The aim is to find the pressure at which the maximum atomic spin moment of CoNiB (Fmmm) reaches 0.43 μB, within 0.01 μB. This is determined by a series of PBEsol calculations in VASP 6.6.1. Within this study, a crystal can be evaluated at 0, 4, 8 and 16 GPa only.

At 0 GPa, the initial calculation yields 0.57 μB. The initial calculation was made at an extreme setting and produced a value above the target. This leaves only settings on one side, and the search proceeds to 4 GPa, for which the result is 0.54 μB. Drawing a straight line through the two most recent points, one expects the target at roughly 18.7 GPa. The run at 16 GPa, the nearest available setting, gives 0.43 μB. This value satisfies the tolerance, and the search therefore ends.